# Searching films that contain phosphorus for a target minimum direct gap

We searched 10 films that contain phosphorus for a minimum direct gap of 0.528 eV within 0.040 eV, calculating one candidate at a time with PBE in VASP. From earlier calculations, the candidates have the following mean nearest-neighbour distances:

| candidate | crystal structure | film | mean nearest-neighbour distance (Å) |
|---|---|---|---|
| AlPO4(001) | P2_1 | 4.5 Å | 1.58 |
| In5As4P(11-20) | R3m | 6.5 Å | 2.64 |
| AlGa3AsP3(010) | Cm | 9.8 Å | 2.38 |
| Ga4InP5(100) | Imm2 | 5.9 Å | 2.38 |
| Ga2SbP(11-20) | R3m | 6.2 Å | 2.45 |
| Al4Sb2AsP(11-20) | R3m | 10.5 Å | 2.50 |
| Al2PN(11-20) | R3m | 6.9 Å | 1.98 |
| AlInP2(11-20) | R3m | 10.1 Å | 2.41 |
| Ga2PN(11-20) | P3m1 | 7.1 Å | 2.02 |
| K2Pb2SbP(11-20) | P3m1 | 8.9 Å | 2.98 |

Earlier results for films that contain phosphorus show that those with a larger mean nearest-neighbour distance mostly have a smaller minimum direct gap, which guides the choice.

The search begins with AlInP2(11-20), at 1.448 eV. Since the value is too high, we pick In5As4P(11-20) with its larger mean nearest-neighbour distance (2.64 Å) and obtain 0.872 eV. Too high. Next is K2Pb2SbP(11-20), with the larger mean nearest-neighbour distance of 2.98 Å, giving 0.400 eV. No untried candidate has a mean nearest-neighbour distance between 2.64 Å and 2.98 Å, the range indicated by the results and the search rule. The search therefore ends after three runs without a match, with K2Pb2SbP(11-20) closest at 0.400 eV.